### Biaxial strain in its plane as a means of setting the effective electron mass of WMoTe4 (single layer)

At what biaxial strain in its plane does the effective electron mass of WMoTe4 (single layer) reach 0.43 mₑ, within 0.01 mₑ? We answer this with PBE calculations in ABINIT 10.8.3. Runs are limited to -0.8, 0, +0.8 and +1.6 %, and no intermediate settings are available.

The first run, at +1.6 %, gives 0.39 mₑ. A value that is too low at the outermost setting leaves only one direction for the search. The next run therefore used 0 %, and the value obtained was 0.43 mₑ. This meets the target: at 0 % the value is 0.43 mₑ, after two runs in total.